Which of 12 crystals of four elements has a mean nearest-neighbour distance of 2.3727 Å, within 0.0300 Å? To answer this, we calculate the mean nearest-neighbour distance of one candidate after another with LDA in CP2K. The table below gives the mean atomic mass of every candidate, which is known beforehand.

| candidate | structure | mean atomic mass (u) |
|---|---|---|
| MgZnCd2O4 | R3m | 47.31 |
| CrCuIN | R3m | 64.11 |
| Al3GaAsP3 | R3m | 39.81 |
| ZnCdGe2P4 | I-4 | 55.87 |
| MgSnB2O6 | R-3 | 26.06 |
| MgInP2C2 | Pmm2 | 37.52 |
| Ga2InBi2P | P3m1 | 117.20 |
| In7As2P3N2 | Cm | 76.75 |
| Al2CdSnO6 | P-6m2 | 38.11 |
| Mg2ZnCuO4 | Pmmm | 30.19 |
| Cd4TeSeS2 | Pmmm | 90.04 |
| YScIn2N4 | P2/m | 52.44 |

The choice is guided by a tendency seen in earlier results for crystals of four elements: a higher mean atomic mass mostly goes with a larger mean nearest-neighbour distance.

1. We begin with ZnCdGe2P4, for which the calculation gives 2.3369 Å.
2. As the result is too low, we proceed to CrCuIN, whose mean atomic mass of 64.11 u is higher. The calculation gives 2.0940 Å.
3. Contrary to the guide, the value for CrCuIN departs from the target. The mean atomic mass does not account for everything, and the search is continued. Since the value is too low, the next candidate should have a higher mean atomic mass. We choose Cd4TeSeS2 (90.04 u), which gives 2.7544 Å.
4. A straight line through the last two results puts the target at a mean atomic mass of about 75.05 u. Of the remaining candidates, In7As2P3N2 comes nearest (76.75 u), and it gives 2.3753 Å.

This crystal is therefore the one sought, and the search ends here.